From a set of 11 scandium-doped crystals that contain oxygen, a crystal with a change in volume per atom of 2.62 % (tolerance 0.20 %) is sought. The calculations are carried out with r2SCAN in the unnamed code, for one candidate at a time. Earlier calculations provide the distance to the site's neighbours for every candidate, as given in the following table.

\begin{tabular}{lrrr}
\hline
candidate & crystal structure & defect & mean distance to neighbours (Å) \\
\hline
Y2O3 & P-3m1 & Sc-doped, cell of 45 atoms & 2.353 \\
SrWO4 & I4\_1/a & Sc-doped, cell of 24 atoms & 2.314 \\
ZrSO & P4/nmm & Sc-doped, cell of 24 atoms & 2.167 \\
ZrHf2TiO8 & I-4 & Sc-doped, cell of 24 atoms & 2.234 \\
WO3 & P6/mmm & Sc-doped, cell of 24 atoms & 2.050 \\
SrTiO3 & I4/mcm & Sc-doped, cell of 40 atoms & 2.670 \\
Zr3HfO8 & Pmm2 & Sc-doped, cell of 24 atoms & 2.091 \\
SrHfO3 & Pnma & Sc-doped, cell of 40 atoms & 2.099 \\
Nb2O5 & C2/c & Sc-doped, cell of 28 atoms & 2.093 \\
TiO2 & I4\_1/amd & Sc-doped, cell of 30 atoms & 2.067 \\
HfGeO4 & I4\_1/a & Sc-doped, cell of 24 atoms & 2.223 \\
\hline
\end{tabular}

Earlier results for scandium-doped crystals that contain oxygen show that those with a larger distance to the site's neighbours mostly have a smaller change in volume per atom. This trend guides the choice of the next candidate. The first candidate is Sc-doped SrTiO3, whose change in volume per atom comes out as −1.51 %. With the value too low, Sc-doped Y2O3 is chosen next for its smaller distance to the site's neighbours of 2.353 Å. The calculation returns −0.75 %. Too low. The search turns to Sc-doped ZrSO, whose distance to the site's neighbours of 2.167 Å is smaller, and finds −0.02 %. This lies below the target. With its smaller distance to the site's neighbours of 2.050 Å, Sc-doped WO3 is calculated next and gives 4.25 %. The straight line defined by the last two results meets the target at a distance to the site's neighbours of approximately 2.095 Å. The next calculation is therefore for Sc-doped Nb2O5, whose distance to the site's neighbours of 2.093 Å is the closest available, and it gives 2.59 %. This lies within the tolerance around the target of 2.62 %, so this crystal is the one sought. The search required five runs.